Calculations with MACE-MPA-0 in MACE are used to find which of 8 crystals of the CsCl type that contain cobalt has a volume per atom of 12.019 Å³, within 0.100 Å³. They are made for one candidate at a time. The following table lists the known mean atomic mass of every candidate.

\begin{tabular}{lr}
\hline
candidate & mean atomic mass (u) \\
\hline
CoPd & 82.7 \\
NbCo & 75.9 \\
CoRh & 80.9 \\
CoNi & 58.8 \\
VCo & 54.9 \\
CoW & 121.4 \\
BeCo & 34.0 \\
TaCo & 119.9 \\
\hline
\end{tabular}

The choice is guided by what earlier results show for crystals of the CsCl type that contain cobalt: a higher mean atomic mass usually comes with a larger volume per atom.

We begin with TaCo and obtain 14.332 Å³.

To bring the value down, we move to a lower mean atomic mass and take CoPd, at 82.7 u. The calculation gives 13.687 Å³.

Since the value is too high, the next candidate is VCo, with a lower mean atomic mass of 54.9 u. Its result is 12.010 Å³.

This crystal satisfies the search, which ends here after three runs.